At what strain along [0001] under uniaxial stress does MnFe3 (R-3m) reach a Fermi velocity of 2.81 ×10⁵ m/s, within 0.02 ×10⁵ m/s? I addressed this with a series of PBEsol calculations in GPAW 26.7.0. Calculations can be carried out only at the following settings: -1.2, 0, +1.2 and +2.4 %.

The initial calculation at 0 % resulted in 2.76 ×10⁵ m/s.

The result is too low, but one point cannot show the direction of change, so I added a run at -1.2 %. This gave 2.84 ×10⁵ m/s.

Neither -1.2 % nor 0 % brought the result within the tolerance, although these adjacent settings bracket the target of 2.81 ×10⁵ m/s. The best of the two is -1.2 %, at 2.84 ×10⁵ m/s. By linear interpolation, the target would be met at approximately -0.8 %.